Which of the crystals of space group P4/nmm that contain nitrogen has the wanted density of states near the Fermi level

One candidate at a time, r2SCAN runs in the unnamed code look for a crystal among 11 crystals of space group P4/nmm that contain nitrogen with a density of states near the Fermi level of 0.13 states/eV per atom, within 0.01 states/eV per atom. Already known for all candidates is the mean atomic mass:

```
candidate  mean atomic mass (u)
ZrNbN2                     53.0
HfNbN                      95.1
NbCrN                      53.0
TaAlN                      74.0
CaNiBN                     30.9
LaVBN                      53.7
RuMoN                      70.3
TiMo2N                     63.4
TaNbN                      96.0
ZrRuN                      68.8
ZrTaN                      95.4
```

For crystals of space group P4/nmm that contain nitrogen, earlier results suggest that the density of states near the Fermi level is mostly higher where the mean atomic mass is higher, so the choice follows the mean atomic mass. First up is HfNbN, at 0.45 states/eV per atom. To come down, the next choice is NbCrN, whose mean atomic mass of 53.0 u is lower. It gives 0.36 states/eV per atom. The result is too high. Next comes CaNiBN, whose mean atomic mass is lower (30.9 u). It gives 0.13 states/eV per atom. This crystal fits the target, so the search stops here.